### Crystals of three elements: selection by transverse speed of sound

Among 13 crystals of three elements, one is sought whose transverse speed of sound lies within 0.100 km/s of 4.093 km/s. The transverse speed of sound is obtained candidate by candidate from MACE-MPA-0 calculations in MACE.

The following table gives, for each candidate, the volume per atom as found in earlier calculations.

\begin{tabular}{lrr}
\hline
candidate & structure & volume per atom (Å³) \\
\hline
Nb2PtSi2 & Immm & 15.2 \\
NaBSe2 & Amm2 & 25.4 \\
AlFe2Mo & Heusler & 12.6 \\
Ba3EuO4 & Pm-3m & 20.8 \\
ZnNi2Pt3 & C2/m & 13.7 \\
SiGe4C5 & Cm & 12.1 \\
Al2AgAu & Pm & 17.4 \\
SrCaO2 & Pnma & 16.3 \\
CoRuMo2 & P4/mmm & 14.0 \\
NbSi6C7 & R3m & 11.1 \\
LaNdS2 & P4/mmm & 24.6 \\
Sc2InCo & P4/mmm & 18.9 \\
Sc5GaN6 & P-3m1 & 11.2 \\
\hline
\end{tabular}

Earlier results for crystals of three elements show that those with a larger volume per atom mostly have a lower transverse speed of sound. This guides the choice of candidate.

The search begins with Al2AgAu, which gives 1.875 km/s.

The value lies below the target, so NbSi6C7, whose volume per atom of 11.1 Å³ is smaller, is calculated next, giving 5.915 km/s.

From the last two results, a linear estimate suggests a volume per atom of about 13.9 Å³. The remaining candidate nearest to this is CoRuMo2 (14.0 Å³), giving 3.058 km/s.

Linear estimation from the last two results points to a volume per atom near 12.9 Å³. AlFe2Mo, whose volume per atom is 12.6 Å³, is the closest left, and it gives 3.385 km/s.

The result falls short of the target. The next candidate is therefore Sc5GaN6, whose volume per atom is smaller at 11.2 Å³, and it yields 5.404 km/s.

Drawing a straight line through the two latest results gives a volume per atom of roughly 12.1 Å³. SiGe4C5, with 12.1 Å³, is nearest among those remaining and returns 4.100 km/s.

With the target of 4.093 km/s met within the tolerance, the search ends here, after six runs, with this crystal.